Calculations with WC in FLEUR MaX-R8.1 were used to find the pressure that brings the band gap of CuBiSeO (P4/nmm) to 0.408 eV within 0.010 eV. Structural relaxation was carried out beforehand with r2SCAN. The computed settings are restricted to 0, 2.5, 5, 7.5 and 10 GPa.

Starting at 0 GPa, the calculation gives 0.193 eV. An end setting was used first and its value is too low. Only one side is left to search, and 2.5 GPa comes next, with 0.258 eV. Drawing a straight line through the last two points places the target at about 8.3 GPa. The run at 7.5 GPa, the nearest available setting, gives 0.364 eV. A linear estimate based on the last two runs gives about 9.6 GPa. Of the available settings, 10 GPa is closest. It yields 0.407 eV. This value lies within the tolerance of the target, and the search stops here.